# Searching crystals that contain tin for a target shear modulus

Goal of this workflow: among 9 crystals that contain tin, find one whose shear modulus is within 3.0 GPa of 80.7 GPa. The candidates are calculated one at a time in SevenNet 0.13.0 at the SevenNet-0 level.

For reference, the candidates and their formation energies from earlier calculations are:

| candidate | structure | formation energy (eV/atom) |
|---|---|---|
| Cs2Sn2BrCl5 | I4/mmm | −1.504 |
| BaHf2SnO6 | P4/mmm | −2.943 |
| NiCu4AgSn2 | Pm | −0.007 |
| Zr2SiSnO8 | Pmmm | −2.589 |
| HfSi4Ge2SnO16 | C2 | −2.409 |
| SnO2 | Pbca | −1.638 |
| ZrSiGeSnO8 | I-4m2 | −2.316 |
| CuAg2Sn | Pmn2_1 | 0.020 |
| Sc3CdAg2Sn3 | Amm2 | −0.463 |

Previous results for crystals that contain tin show shear modulus mostly decreasing as formation energy increases, so the candidates are chosen with that in mind.

1. The first candidate is Cs2Sn2BrCl5, and its shear modulus comes out at 6.7 GPa.
2. Since we fell short, the next choice is BaHf2SnO6, with a lower formation energy of −2.943 eV/atom. Its result is 82.4 GPa.

Since the value is within the tolerance, this is the crystal the search was meant to find.